The question is which biaxial strain in the (100) plane brings the minimum direct gap of Si3Ge3N8 (Pm) to 3.077 eV within 0.020 eV. I calculate this with PBE+D3(BJ) in CP2K 2026.2. I used structures that had been relaxed beforehand with PBE. My calculations cover -2.4, -1.2, 0, +1.2 and +2.4 % and nothing else.

Starting at +2.4 %, I get 2.928 eV. The first run uses the setting at one end of the range and gives a value that is too low. Only settings on one side remain, so +1.2 % comes next. It gives 3.078 eV. This falls within the tolerance, so I ended the search.